Among 9 crystals that contain lead, find one with an effective electron mass of 0.163 mₑ to within 0.020 mₑ. Each candidate needs its own GLLB-SC calculation in GPAW. The geometries come from an earlier relaxation with r2SCAN.

We start from known values. Earlier calculations give the minimum direct gap listed here for each candidate.

```
candidate                   minimum direct gap (eV)
CdPbSe2 (P3m1)                                 2.54
CsPbBr3 (cubic perovskite)                     2.96
CdPbSeS (Pmm2)                                 2.32
CdPbS2 (P3m1)                                  3.09
Si2PbN4 (P2_1/m)                               2.14
Zn2Pb2SeS3 (P3m1)                              2.33
Sn2PbTe2Se (P3m1)                              0.50
CdPbTe2 (P3m1)                                 2.07
Ti4Pb2O9F2 (C2/m)                              4.42
```

For crystals that contain lead, earlier results link minimum direct gap and effective electron mass. Where the minimum direct gap is larger, the effective electron mass is mostly larger too. That steers the search.

Our first choice is Zn2Pb2SeS3. The calculation gives 0.790 mₑ. This is above the target. Next comes Sn2PbTe2Se, whose minimum direct gap is smaller: 0.50 eV. It gives 0.169 mₑ. That is the crystal we wanted. It took two runs.